# Which of the crystals that contain arsenic has the band gap we want

The question is which of 13 crystals that contain arsenic has a band gap of 0.4 eV, within 0.1 eV. I calculated the band gap for one candidate at a time, with HSE06+D3(BJ) in VASP 6.6.1. The structures were not relaxed with the method used here. That step was done with PBEsol.

The mean atomic mass is already known for each candidate. Here it is:

```
candidate        structure  mean atomic mass (u)
Ga4InAs5               I-4                  76.8
Au2As          cubic Laves                 156.3
In3AsP2               P3m1                  80.2
BaSrCdAs2             P3m1                  97.4
Na6AsPSe4S4             P1                  43.0
Al2AsP                P3m1                  40.0
Al3AsP2               P3m1                  36.3
In4SbAs2P              R3m                  95.2
Na3AsSe2S2            P2_1                  45.7
AlIn4As3P2              C2                  77.3
Ga3AsP2               P3m1                  57.7
Al3Tl3Sb2AsP3         P31m                  92.1
Al2GaIn2As2P3           Pm                  59.6
```

Among crystals that contain arsenic, a higher mean atomic mass mostly goes with a smaller band gap. That is what earlier results show. It guided my choice here. I started with Al2AsP, which gives 2.4 eV. That is too high. So the next candidate has a higher mean atomic mass: BaSrCdAs2, at 97.4 u. It gives 0.3 eV. That settles it, after two runs in total.